Strain along [100] under uniaxial stress and the volume per atom of Ag2PdSn (Pm)

We search for the strain along [100] under uniaxial stress that brings the volume per atom of Ag2PdSn (Pm) to 18.344 Å³ within 0.009 Å³, using MACE-MPA-0 in MACE 0.3.16. The available runs cover -0.8, 0, +0.8 and +1.6 % and no settings in between.

A first calculation at 0 % returns 18.361 Å³. The current result is too high, and stretching a crystal usually gives it more volume. The search therefore tries −0.8 % next and obtains 18.317 Å³. No setting meets the tolerance. The target of 18.344 Å³ lies between the results for the neighbouring settings −0.8 % and 0 %, but neither result comes close enough. The nearer one is 0 %, with 18.361 Å³, and a straight line between the two results reaches the target at about −0.31 %.